## Tuning NbAsP (Cm) to a target density by way of the pressure

Goal: find the pressure at which the density of NbAsP (Cm) reaches 6.921 g/cm³, within 0.020 g/cm³. Calculations with PBEsol in VASP answer this. Runs are possible only at 0, 4, 8 and 12 GPa.

First run at 0 GPa gives 6.605 g/cm³. Pressure raises the density. With the current value too low, that points to 4 GPa, which gives 6.775 g/cm³. Drawing a straight line through the last two results puts the target near 7.4 GPa. Next run at 8 GPa, the nearest available, gives 6.932 g/cm³. The run at 8 GPa gives 6.932 g/cm³, which meets the target. Total: three runs.